Density of Zn8Se3S5 (P3m1) as a function of biaxial strain in the (0001) plane

Calculations with PET-OMat-S+D3(BJ) in UPET 0.3.1 are used to find the biaxial strain in the (0001) plane that brings the density of Zn8Se3S5 (P3m1) to 4.51 g/cm³ within 0.01 g/cm³. Only the following settings can be evaluated: 0, +1, +2 and +3 %.

An initial run is made at 0 % and gives 4.63 g/cm³. With the result too high, the next setting is chosen on the side indicated by physics: stretching a crystal usually lowers its density. The run at +1 % returns 4.57 g/cm³. Drawing a straight line through the two most recent results gives an estimate of about +2.0 %. At +2 %, the nearest setting available, the value is 4.51 g/cm³. This satisfies the tolerance, and the search is concluded.